**Adjusting strain along [100] under uniaxial stress to reach a specified uniaxial stress in Sr2TaFeO6 (P4/mmm)**

The aim is to find the strain along [100] under uniaxial stress at which Sr2TaFeO6 (P4/mmm) has a uniaxial stress of -2.395 GPa, within 0.500 GPa. Each run is an r2SCAN calculation in VASP. Calculations are limited to -1.6, -0.8, +0.8 and +1.6 %.

The search begins at +0.8 %, which gives 2.446 GPa. More stretching needs more tensile stress. With the value too high, -1.6 % is the next setting, and it yields -5.540 GPa.

From the last two runs, a linear estimate gives roughly -0.65 %. The closest setting that can be used is -0.8 %. It yields -2.667 GPa. This matches the target within tolerance. Three runs in total.